Calculations with evGW0@r2SCAN in VASP 6.6.1 search 11 crystals of three elements for a band gap of 5.1 eV, within 0.2 eV, one candidate at a time. We take the geometries from an earlier relaxation with PBEsol.

The table below lists the mean atomic mass of each candidate, which is already known.

```
candidate           mean atomic mass (u)
InBN2 (P3m1)                        38.4
NaHS (Pmc2_1)                       18.7
Li4SnO4 (Cmcm)                      23.4
Si5SnN8 (I-4)                       26.5
GaTlSe2 (I4/mcm)                   108.0
Cs2PtCl6 (Fm-3m)                    74.8
Mg3ZnTe4 (Cm)                       81.1
Al2AsP (Pmn2_1)                     40.0
ScIn3C3 (P6_3/mmc)                  60.8
Zn3SeS2 (P6_3mc)                    56.5
GaAgSe2 (I-42d)                     83.9
```

Among crystals of three elements, a higher mean atomic mass mostly goes with a smaller band gap, as earlier results show. The search uses this to pick candidates.

For the first candidate, ScIn3C3, the calculation gives 1.0 eV. The result falls short of the target. We turn to a crystal with a lower mean atomic mass, NaHS with 18.7 u, and obtain 6.1 eV. The linear estimate from the two latest results points to a mean atomic mass near 27.0 u. The closest remaining candidate is Si5SnN8, at 26.5 u, which yields 5.2 eV. This matches the target of 5.1 eV, and the search stops after three runs.